### Matching a set estimated Vickers hardness: survey of crystals that contain germanium

We require a crystal, from 13 crystals that contain germanium, whose estimated Vickers hardness is 9.9 GPa (tolerance 0.9 GPa). Each candidate is calculated in turn with the unnamed plane-wave code at the r2SCAN level. For each candidate, the bulk modulus from previous calculations is tabulated below.

| candidate | bulk modulus (GPa) |
|---|---|
| Ge5C3 (P-43m) | 137.46 |
| Si9GeSn2 (P31m) | 81.45 |
| Si6GeSn (Cm) | 84.50 |
| SiGe6Sn5 (P31m) | 57.98 |
| SiGe (P2_1) | 74.37 |
| Ge3N4 (P6_3/m) | 199.01 |
| Si7GeC8 (P3m1) | 222.95 |
| Si6Ge5Sn (P31m) | 80.02 |
| GeC7 (P-43m) | 333.02 |
| SiGe5 (P-3m1) | 76.15 |
| Si2Ge3Sn (Cmc2_1) | 73.52 |
| GeC (zinc blende) | 189.52 |
| GeSn4C3 (P-43m) | 102.73 |

The selection draws on earlier results for crystals that contain germanium, in which a higher bulk modulus has mostly been accompanied by a higher estimated Vickers hardness.

The first candidate is Si6GeSn, with an estimated Vickers hardness of 8.9 GPa.

This is below the target, so a crystal with a higher bulk modulus was chosen next: GeSn4C3, whose bulk modulus is 102.73 GPa. It gives 9.5 GPa.

That identifies the crystal sought. The search is complete after two runs.